The question is which of 8 crystals that contain cadmium has a minimum direct gap of 0.5 eV, within 0.1 eV. I calculate the minimum direct gap for one candidate at a time with PBE+D3 in VASP. For each candidate the formation energy is available from earlier calculations and is listed here.

| candidate | formation energy (eV/atom) |
|---|---|
| Mg4CdO5 (Immm) | -2.41 |
| Mg3Cd3Se5S (P3m1) | -0.96 |
| Sr2CdP2 (Ibam) | -0.88 |
| Be3CdSeS3 (R3m) | -0.81 |
| Be3Cd3Se5S (P3m1) | -0.61 |
| Cd3Sn3Se5S (P3m1) | -0.41 |
| CdBr2 (R-3m) | -1.05 |
| ZnCd2Hg2S5 (Imm2) | -0.51 |

In earlier results for crystals that contain cadmium, the ones with a higher formation energy have mostly shown a smaller minimum direct gap. This guides which candidate I try next.

I begin with Mg3Cd3Se5S and obtain a minimum direct gap of 1.2 eV. With the result above the target, I go to a higher formation energy and calculate ZnCd2Hg2S5 (-0.51 eV/atom). It gives 0.5 eV. That matches the target of 0.5 eV within the tolerance, and I stop after two runs.